Locating the shear strain between [110] and [001] at which BeTe (zinc blende) reaches a set minimum direct gap

The aim is to find the shear strain between [110] and [001] at which BeTe (zinc blende) has a minimum direct gap of 3.04 eV, to within 0.04 eV. Calculations use PBEsol in VASP. Calculations can be done at 0, +2.25, +4.5 and +6.75 % only, which sets the resolution of the answer.

A first run at 0 % yields 3.59 eV. Run one was made at the edge of the available settings. Its value was too high, which leaves settings on one side only. Setting +2.25 % comes next and gives 3.34 eV. From the last two runs, a linear estimate gives +4.9 %. At +4.5 %, the closest available setting, the result is 3.06 eV. The result is close enough to 3.04 eV, and no further runs are needed.